Among 11 crystals of space group R3m, the aim is to find a crystal with a formation energy of -0.972 eV/atom, within 0.030 eV/atom. Each candidate is calculated in turn, using WC in GPAW.

As a starting point, the workflow draws on earlier calculations of the volume per atom, listed here for every candidate.

```
candidate  volume per atom (Å³)
AlGaPN                   15.341
SrAsH                    21.433
Zn2AsI                   26.740
AlBSbAs                  20.538
AlInSbAs                 28.480
AlGaSbAs                 25.983
NaGeNO                   17.659
NaCNO                    14.405
SrPH                     20.037
CaZnO2                   14.438
Cd2AsCl                  28.632
```

The choice is guided by earlier results for crystals of space group R3m, where the formation energy is mostly higher when the volume per atom is larger.

1. Starting the search, AlGaPN is calculated first and gives -0.476 eV/atom.
2. With the last result too high, NaCNO is chosen next for its smaller volume per atom of 14.405 Å³. Its calculation gives -0.951 eV/atom.

Since the result lies within the tolerance around the target of -0.972 eV/atom, this crystal is the one sought, and the search is complete.